Required share of Li replaced by Na for a given Poisson's ratio of LiCoO2 (R-3m)

I need the share of Li replaced by Na at which LiCoO2 (R-3m) has a Poisson's ratio of 0.256, with a tolerance of 0.001. To find it I ran PBEsol calculations in VASP at several settings. Runs are available only at 0, 33.3, 66.7 and 100 %.

My first setting was 66.7 %, which gives 0.253. That is too low, and one run does not tell me which direction to go, so I tried 100 % next. It gives 0.246.

Wrong direction. The next run is at 33.3 %, on the other side, with 0.256. This is close enough to the target of 0.256, and the search ends after three runs.